Which of 15 crystals that contain hafnium has a Debye temperature of 555.91 K, within 10.00 K? The Debye temperature is calculated with PET-OMat-S in UPET 0.3.1, one candidate at a time. The mean atomic mass of each candidate is already known:

| candidate | structure | mean atomic mass (u) |
|---|---|---|
| BaHfAl2O6 | P4/mmm | 46.6 |
| Zr2HfNbSi4 | Pm | 70.8 |
| Hf8Al3Ge | P422 | 131.8 |
| GdHf2Ge2 | I4/mmm | 131.9 |
| Hf4CN2 | I4/mmm | 107.7 |
| Hf2SiC | R-3m | 99.3 |
| ScZrHf2N | Cmcm | 101.4 |
| HfVN2 | P-3m1 | 64.4 |
| ErZrHf2 | Pmm2 | 153.9 |
| Hf2TiVMo8 | P-4m2 | 101.9 |
| HfSn2N4 | Pm | 67.4 |
| Hf2CrN3 | P-3m1 | 75.2 |
| Hf5SiN8 | F-43m | 73.8 |
| HfRu | CsCl type | 139.8 |
| HfTaSiC | R3m | 99.9 |

For crystals that contain hafnium, earlier results link a higher mean atomic mass to a lower Debye temperature in most cases, which helps pick the next candidate.

1. First: HfTaSiC. Result: 266.57 K.
2. The last result is too low. A lower mean atomic mass points to BaHfAl2O6 (46.6 u), which gives 596.78 K.
3. The last two results, joined by a straight line, reach the target at a mean atomic mass of about 53.2 u. Of those left, HfVN2 (64.4 u) is closest. It gives 549.58 K.

This crystal meets the target of 555.91 K, and the search ends after three runs.